Which pressure brings the density of NbS (NiAs type) to 6.97 g/cm³, give or take 0.02 g/cm³? Runs with PBEsol in ABINIT settle it. The available runs cover 0, 2.5, 5 and 7.5 GPa and nothing in between.

At 2.5 GPa, the first calculation yields 6.94 g/cm³. So far the result is too low, and pressure raises the density. That points the search toward 7.5 GPa, where the value becomes 7.10 g/cm³. Since the target falls between the values at 2.5 GPa and 7.5 GPa, we try 5 GPa, which sits between them, and get 7.02 g/cm³. No setting reaches the target of 6.97 g/cm³. It lies between the results for the neighbouring settings 2.5 GPa and 5 GPa, but neither is within the tolerance. The closer of the two is 2.5 GPa, with 6.94 g/cm³, and a straight line between the two results meets the target at about 3.4 GPa.